This section locates, by vdW-DF-cx calculations in SIESTA, the strain along [110] under uniaxial stress for which the density of Li2SnPb (P4/mmm) equals 6.60 g/cm³ within 0.01 g/cm³. Calculations are available only at -3, -1.5, 0, +1.5 and +3 %.

We begin at 0 %, which gives 6.58 g/cm³. It is known that stretching a crystal usually lowers its density. As the result was too low, the search moved to -3 % and obtained 6.66 g/cm³. Since the results at -3 % and 0 % bracket the target, we run at -1.5 %, between the two, and obtain 6.63 g/cm³. Between -1.5 % and 0 %, two adjacent settings, the result passes through 6.60 g/cm³ without either run falling within the tolerance. The search thus ends without a match. The nearest result, 6.58 g/cm³, belongs to 0 %, and interpolation places the target at about -0.6 %.